The task: among 11 crystals that contain silicon, find one whose refractive index is 2.959, within 0.050. We run PBE in Quantum ESPRESSO for one crystal at a time. Earlier calculations give the minimum direct gap of each candidate. Here they are.

| candidate | structure | minimum direct gap (eV) |
|---|---|---|
| MgSiP2 | I-42d | 1.4 |
| Si5PbC6 | P31m | 2.6 |
| MgSiN2 | I-42d | 3.7 |
| SiO2 | P3_221 | 6.0 |
| SiC | zinc blende | 4.5 |
| Si3N4 | Fd-3m | 3.4 |
| SiPbO3 | cubic perovskite | 3.3 |
| SiGe3O8 | Cmmm | 1.9 |
| SiS2 | I-42d | 3.3 |
| BeCdSi2P4 | I-4 | 1.4 |
| HfPtSi | half-Heusler | 2.2 |

Earlier results for crystals that contain silicon show that those with a larger minimum direct gap mostly have a lower refractive index. We use this to guide the choice.

First candidate: SiO2. Its refractive index is 1.559. This is too low, so we go to a crystal with a smaller minimum direct gap. That is SiPbO3, with 3.3 eV. Its result is 2.434. A linear estimate through the last two points gives a minimum direct gap of about 1.7 eV. Among the remaining crystals, SiGe3O8 is nearest (1.9 eV). We get 2.057. For SiGe3O8, the value went the wrong way. The rule of thumb did not hold here. The minimum direct gap is only part of the story, so we continue. We are below the target. So we look for a smaller minimum direct gap. MgSiP2, at 1.4 eV, gives 2.936. It meets the target within the tolerance. We have found our crystal.